The target is a volume per atom of 21.535 Å³, within 0.600 Å³. The candidates are 13 crystals of three elements. One candidate at a time is calculated with r2SCAN+D3(BJ) in VASP. The mean atomic mass of each candidate is already known. The table lists it.

| candidate | structure | mean atomic mass (u) |
|---|---|---|
| Mg2SO4 | P2/c | 21 |
| NbMo3Se8 | Pmm2 | 84 |
| Bi4Te3O3 | R3m | 127 |
| W2SeS3 | P2/m | 90 |
| MgSiAs2 | I-42d | 51 |
| Rb3Au3Sb2 | R-3m | 136 |
| Ga5Sb3As2 | R3m | 86 |
| In4SeS3 | P1 | 79 |
| Ga3Te2Se | C2/m | 91 |
| TiTaSe4 | P-3m1 | 91 |
| W4Te3Se5 | Pm | 126 |
| TiSn2S6 | C2/m | 53 |
| Ba4TeS3 | Pm-3m | 97 |

Earlier results for crystals of three elements show a trend. Those with a higher mean atomic mass mostly have a larger volume per atom. This guides the choice of candidate.

The first candidate is Mg2SO4. Its volume per atom comes out as 14.922 Å³.

A result that is too low calls for a higher mean atomic mass. The candidate TiSn2S6 has 53 u. It yields 21.857 Å³.

The crystal matches the target within the tolerance. No further candidates are needed.